# A search of crystals that contain sulfur for a prescribed band gap

Calculations with r2SCAN+D4 in the unnamed plane-wave code are made, one candidate after another, to find which of 12 crystals that contain sulfur reaches a band gap of 2.9 eV within 0.1 eV. The crystal structures had previously been relaxed with r2SCAN, and these calculations were made on the relaxed structures.

The mean atomic mass is already known for each candidate and is listed below:

| candidate | structure | mean atomic mass (u) |
|---|---|---|
| ZnCd2S3 | C2 | 64 |
| MgZn4HgSe2S4 | Cm | 64 |
| Li2AlInSeS3 | P1 | 41 |
| Mg5HgSe2S4 | Cm | 51 |
| AlGaAg2S4 | I-4 | 55 |
| Cd6TeSe2S3 | Cm | 88 |
| MgZn4S5 | Imm2 | 45 |
| CuAg2C3S3N3 | Cm | 38 |
| AlGaAu2S4 | I-4 | 77 |
| LuS2 | P4/nmm | 80 |
| Zn2SeS | R3m | 60 |
| Mg3Zn2HgSe2S4 | Cm | 58 |

The selection is guided by a trend found earlier for crystals that contain sulfur: those with a higher mean atomic mass tend to have a smaller band gap. The first calculation concerns AlGaAu2S4, and the result is 0.8 eV. The value lies below the target. The search therefore turns to Li2AlInSeS3, whose mean atomic mass of 41 u is lower, and obtains 3.2 eV. A straight line through the last two results places the target at a mean atomic mass of about 46 u. Of the remaining candidates, MgZn4S5 comes nearest (45 u), and it gives 2.9 eV. This value agrees with the target of 2.9 eV within the tolerance, so this crystal is the one sought.